Finding the pressure at which MgGe2SnN4 (Cm) reaches a target density

At what pressure does MgGe2SnN4 (Cm) reach a density of 5.80 g/cm³, within 0.04 g/cm³? Calculations with PBEsol in VASP can answer that, as follows. Of all the settings one might want, only 0, 5, 10 and 20 GPa can actually be computed.

Starting at 5 GPa, the calculation gives 5.60 g/cm³. The value so far is too low. Since pressure raises the density, the next setting to try is 20 GPa, which gives 6.17 g/cm³. The linear estimate from the last two runs is about 10.3 GPa. The nearest setting I can use is 10 GPa, and it gives 5.81 g/cm³. That is within tolerance of the target, so the search stops here.